Problem: which of 10 crystals of space group R-3 has a volume per atom of 12.0 Å³, within 0.3 Å³? The volume per atom is calculated with SevenNet-l3i5+D3(BJ) in SevenNet, one candidate at a time. The mean atomic mass of each candidate is already known:

```
candidate  mean atomic mass (u)
RbSbF6                       40
In6WO12                      56
CdSnO3                       56
AlGaO3                       29
La2ScAlO6                    45
Al3InO6                      29
Li8PbO6                      24
LaI3                        130
Li2TaNbO6                    38
GaInO3                       47
```

To choose the next candidate, use the trend seen earlier for crystals of space group R-3: those with a higher mean atomic mass mostly have a larger volume per atom.

1. The search begins with AlGaO3, which gives 9.2 Å³.
2. Since the value is too low, the search moves to a higher mean atomic mass. The choice is Li2TaNbO6 (38 u), which gives 10.8 Å³.
3. A straight line through the last two results puts the target at a mean atomic mass of about 45 u. Of the crystals left, La2ScAlO6 comes nearest (45 u) and gives 12.1 Å³.

Since this result meets the target within the tolerance, this crystal is the answer.